Among 11 crystals of three elements, the one with a mean nearest-neighbour distance of 2.056 Å, within 0.030 Å, was sought by calculating one candidate after another with SevenNet-l3i5 in SevenNet. The following table gives the known mean atomic mass of each candidate.

```
candidate  structure  mean atomic mass (u)
SnTe2O6         Pa-3                    52
Ba4ZrO6         R-3c                    67
Ga3BP4           R3m                    43
GaInTe2         P2/m                   110
TiRuO3           R3c                    39
Cd3TeC          Pmmm                    95
TiPtSi          Pnma                    90
NbGeC2          P3m1                    47
GaRu6Sn        P-6m2                    99
ZrHf3O8         Pmm2                    63
HgZnTe2          R3m                   130
```

Among crystals of three elements, a higher mean atomic mass has mostly gone along with a larger mean nearest-neighbour distance in earlier results, which served as a guide in this search.

The first candidate is TiRuO3, whose mean nearest-neighbour distance comes out as 1.979 Å. Since the result lies below the target, the next candidate has a higher mean atomic mass. It is NbGeC2, at 47 u, and it gives 2.036 Å. This is the crystal that was sought, and the search ends here.